To find which of 13 crystals that contain silicon has a density of 2.9 g/cm³ within 0.2 g/cm³, candidates are calculated one at a time with rev-vdW-DF2 in CP2K 2026.2. The table below gives the mean atomic mass of every candidate, which is known in advance.

```
candidate             mean atomic mass (u)
SiGeP2 (R3m)                            41
Mg2SiSnAs4 (I-4)                        62
Hf2Si4Ge3C3 (P3m1)                      60
SnGeSiC (R3m)                           58
Sc3GaSi (Pm-3m)                         47
SiSnS2F2 (Pmn2_1)                       41
W2Mo2Si7Ge (P4mm)                       69
SiO2 (P6_222)                           20
Ca2GaSi (Amm2)                          44
Nb2Si (antifluorite)                    71
LuFe2Si2 (I4/mmm)                       69
ZrTi2Si2Ge (Cmmm)                       53
Pd2Si (P-62m)                           80
```

Earlier results for crystals that contain silicon show that those with a higher mean atomic mass mostly have a higher density. This guides the choice of the next candidate.

For the first candidate, Sc3GaSi, the result is 3.2 g/cm³.

Too high, so Ca2GaSi is tried next, with a lower mean atomic mass of 44 u. Its result is 3.0 g/cm³.

This crystal is the one that was looked for, so the search ends after two runs.